# Which of the crystals that contain tin reaches the wanted maximum zone-centre phonon frequency without LO shift

The aim here is to find which of 11 crystals that contain tin has a maximum zone-centre phonon frequency without LO shift of 587 cm⁻¹ within 20 cm⁻¹, calculating the maximum zone-centre phonon frequency without LO shift with PET-MAD-S 1.6 in UPET for one candidate at a time.

The following table gathers the mean nearest-neighbour distance of the candidates, taken from earlier calculations.

```
candidate  structure  mean nearest-neighbour distance (Å)
Si7Sn             R3                                 2.37
SnPb2S3         Immm                                 2.95
Sn4SeS7          R3m                                 2.59
Sn3N4         P6_3/m                                 2.03
HfSiSn2O8        R3m                                 1.78
HfSnS4          Imma                                 2.56
Ag2SnSeS2     Cmc2_1                                 2.47
GeSnTeSe      P4/mmm                                 3.00
LiAlPtSn       F-43m                                 2.75
RhSn       NiAs type                                 2.68
GeSn3C2         P3m1                                 2.26
```

The choice of candidates was guided by a trend seen earlier for crystals that contain tin: where the mean nearest-neighbour distance is larger, the maximum zone-centre phonon frequency without LO shift is mostly lower.

The first candidate is HfSiSn2O8, whose maximum zone-centre phonon frequency without LO shift comes out as 1093 cm⁻¹. To bring the value down, the search moves to a larger mean nearest-neighbour distance and takes Si7Sn (2.37 Å), which gives 468 cm⁻¹. Drawing a straight line through the last two points gives a mean nearest-neighbour distance of roughly 2.26 Å for the target, and the nearest remaining candidate, GeSn3C2 (2.26 Å), yields 598 cm⁻¹. This is the crystal the search was looking for, so no further candidates were examined.